The band gap of GaIn2P3 (Cm) as a function of biaxial strain in the (001) plane

My aim in this section is to find the biaxial strain in the (001) plane at which GaIn2P3 (Cm) attains a band gap of 1.814 eV, to within 0.005 eV. The calculations were done with GLLB-SC, using GPAW 26.7.0. Before these calculations, I relaxed the structures with a different method, LDA. The available data are limited to the settings -1.5, -1, -0.5 and 0 %.

I started the search at 0 %, where the value comes out as 1.740 eV. I began at one end of the range of settings, and the result there was too low. All remaining candidates lie on the opposite side, so the second run uses -0.5 %. It gives 1.780 eV. The straight line through the previous two results meets the target near -0.93 %. I chose -1 % as the closest setting and obtained 1.812 eV. This meets the target of 1.814 eV within the tolerance, which concludes the search.